Question: which pressure gives Cs2Ge2Br3Cl3 (Cm) a band gap of 1.112 eV, within 0.030 eV? It is answered by runs with HSE06@PBE in GPAW 26.7.0. The crystal structures were relaxed beforehand with another method, PBEsol. Results can be obtained for 0, 0.5, 1 and 2 GPa, and for no other settings.

The first run, at 2 GPa, gives 0.618 eV.
Result of the first run: too low, at an extreme setting. That leaves the settings on one side only. Next: 1 GPa, which gives 0.939 eV.
By a linear estimate from the last two runs, the target lies near 0.46 GPa. The closest setting available, 0.5 GPa, gives 1.103 eV.
This is within the tolerance, so the search ends here.